A crystal with a minimum direct gap of 1.405 eV, within a tolerance of 0.100 eV, is sought among 8 crystals of space group Pm. Calculations are performed one crystal at a time, with PBE in CP2K. The mean atomic mass is known for all candidates, as shown in the table.

```
candidate   mean atomic mass (u)
ZrHfGe2O8                  45.25
Ge2TeS                     76.23
Pb2TeS                    143.51
Nb3Ga3N8                   42.85
GaInTeS                    86.05
Sn2TeS                     99.27
Y3Sc2In3N8                 50.82
ZrGe3O8                    36.43
```

The choice of candidates is guided by earlier results for crystals of space group Pm, in which a higher mean atomic mass mostly goes with a smaller minimum direct gap. Starting with Nb3Ga3N8, a value of 1.972 eV was obtained. Since the value was above the target, Y3Sc2In3N8 was tried next, with a higher mean atomic mass of 50.82 u. The result was 1.380 eV. The value falls within the tolerance, so the search was stopped at this crystal.